Which of these 12 crystals that contain gallium has a Young's modulus of 295 GPa, within 10 GPa? We'll check them one by one, using PET-OMAD-S+D3(BJ) in UPET 0.3.1. Here is what earlier calculations give for the formation energy of each candidate.

```
candidate          formation energy (eV/atom)
AlGa2BP4 (P-42m)                        -0.30
Sc2AlGaInN5 (Cm)                        -1.16
Sc2Al3GaN6 (Amm2)                       -1.44
Y2Al2Ga3N7 (R3m)                        -0.97
GaAlP2 (P-4m2)                          -0.44
Ga5SbAs4 (Cm)                           -0.22
AlGaIn4P6 (P3m1)                        -0.22
GaInAsN (P3m1)                          -0.04
Al2Ga5InS8 (P3m1)                       -0.75
GaAlN2 (R-3m)                           -0.89
LiGaSeS (P2/c)                          -0.93
Sc2Al3GaN6 (Cm)                         -1.43
```

In crystals that contain gallium, earlier results link the two the other way round. A higher formation energy mostly means a lower Young's modulus. We let that steer the choice. Let's begin with GaInAsN. We get 81 GPa. Below target. Next is Al2Ga5InS8, whose formation energy is lower, at -0.75 eV/atom. We get 59 GPa. The result for Al2Ga5InS8 moved away from the target. That goes against the rule of thumb. So the formation energy isn't all that counts. We keep going. To bring the value up, we take Sc2Al3GaN6 (Amm2), which has a lower formation energy (-1.44 eV/atom). This gives 424 GPa. The straight line through the last two results hits the target near -1.20 eV/atom in formation energy. Of the crystals left, Sc2AlGaInN5 is nearest, with -1.16 eV/atom. It comes out at 312 GPa. Put a straight line through the last two results. It puts the target at a formation energy of about -1.12 eV/atom. Of those left, Y2Al2Ga3N7 comes closest, at -0.97 eV/atom. It gives 292 GPa. So this is the crystal we were looking for.